I go through 11 crystals that contain oxygen one by one, calculating the minimum direct gap with revPBE+D3 in GPAW, until one is within 0.1 eV of 2.5 eV. The geometries come from an earlier relaxation with PBE.

The mean atomic mass is already known for every candidate:

\begin{tabular}{lr}
\hline
candidate & mean atomic mass (u) \\
\hline
In2O3 (C2/m) & 56 \\
Mg3ZnO4 (P4/mmm) & 25 \\
Mg3ZnO4 (Cmmm) & 25 \\
SrAgOF (P4/nmm) & 58 \\
MgZn2O3 (P3m1) & 34 \\
AlGaIn2O6 (Cm) & 42 \\
GeSnO4 (Cmmm) & 43 \\
Mg3ZnO4 (C2/m) & 25 \\
Mg3ZnO4 (Pm-3m) & 25 \\
Ga2O3 (C2/m) & 37 \\
SiGeO4 (P2\_1/c) & 27 \\
\hline
\end{tabular}

Among crystals that contain oxygen, a higher mean atomic mass has mostly gone with a smaller minimum direct gap in earlier results, so I let the mean atomic mass guide my choice.

I start with Mg3ZnO4 (Pm-3m): 3.3 eV. Above target, so I go to MgZn2O3, with a higher mean atomic mass of 34 u, and get 1.3 eV. Linear estimate: a mean atomic mass of about 29 u. Among the remaining crystals SiGeO4 comes closest at 27 u. It gives 2.5 eV. That is the one. I stop here.